# Setting the mean nearest-neighbour distance of Ta3WC4 (R-3m) by means of pressure

The mean nearest-neighbour distance of Ta3WC4 (R-3m) depends on the pressure. The aim is a value of 2.183 Å, within 0.002 Å. The runs use PET-OMAD-S in UPET 0.3.1. Calculations are available only at 0, 5, 10 and 20 GPa.

The starting point is 0 GPa. There the value is 2.203 Å. A result that is too high calls for a change of setting. The change is chosen because pressure usually brings the atoms closer together. 10 GPa is taken next. It yields 2.182 Å. This value is close enough to the target. The search is complete. Interpolation between the runs puts exactly 2.183 Å at about 9.52 GPa.